Among 13 crystals that contain niobium, we look for a density of 14.285 g/cm³. Anything within 0.300 g/cm³ will do. The density comes from PET-MAD-S 1.6 calculations in UPET 0.3.1, done for one candidate after another.

The table below lists the mean atomic mass of each candidate. These values are already known.

| candidate | mean atomic mass (u) |
|---|---|
| TiNb4N5 (Immm) | 49.0 |
| K2TaNbO6 (Pm) | 44.8 |
| TaNbC2 (Imma) | 74.5 |
| HfNbGe2 (P4/mmm) | 104.2 |
| NbS (rock salt) | 62.5 |
| Ba2NbBiO6 (Pmm2) | 67.3 |
| Ta5NbN3 (Cm) | 115.5 |
| ZrTaNb4N6 (Cm) | 60.7 |
| Hf2Ti3NbN6 (C2/m) | 56.5 |
| Ta5NbN6 (Cm) | 90.1 |
| TaNbMo2As4 (Pm) | 95.7 |
| TaNbMoP3 (P3m1) | 77.1 |
| NbW2Ge6 (C222) | 99.6 |

For crystals that contain niobium, past results show a trend. When the mean atomic mass is higher, the density is mostly higher as well. We let this guide the search.

First up: Hf2Ti3NbN6. We get a density of 8.931 g/cm³. To bring the value up, the next candidate has a higher mean atomic mass: HfNbGe2 (104.2 u). The result is 9.202 g/cm³. Since the value is too low, a crystal with a higher mean atomic mass is chosen next. This is Ta5NbN3, with 115.5 u, and it gives 14.346 g/cm³. This crystal meets the target, 14.285 g/cm³, and we stop after three runs.